There are 13 crystals of space group Cm that contain oxygen to choose from. The aim is a density of 10.084 g/cm³, within 0.300 g/cm³. Candidates are calculated one after the other with PBE in VASP. For every candidate, the mean atomic mass is known beforehand. The following table gives it.

| candidate | mean atomic mass (u) |
|---|---|
| InCuO | 65 |
| Al15N15O | 20 |
| SnO2 | 50 |
| InGe3O3 | 54 |
| Ho2O | 115 |
| PbO | 112 |
| InSbO2 | 67 |
| Sr4O3 | 57 |
| ZnBe2SO3 | 23 |
| Al3BiO3 | 48 |
| In6O | 101 |
| HfO2 | 70 |
| GdO | 87 |

For crystals of space group Cm that contain oxygen, earlier results link mean atomic mass and density. When the mean atomic mass is higher, the density is mostly higher as well. This guides the search.

1. We start with HfO2. The calculation gives 6.812 g/cm³.
2. The value is too low. We therefore choose a crystal with a higher mean atomic mass. That crystal is PbO, with 112 u. It gives 10.294 g/cm³.

This value is close enough to 10.084 g/cm³. The search is complete after two runs.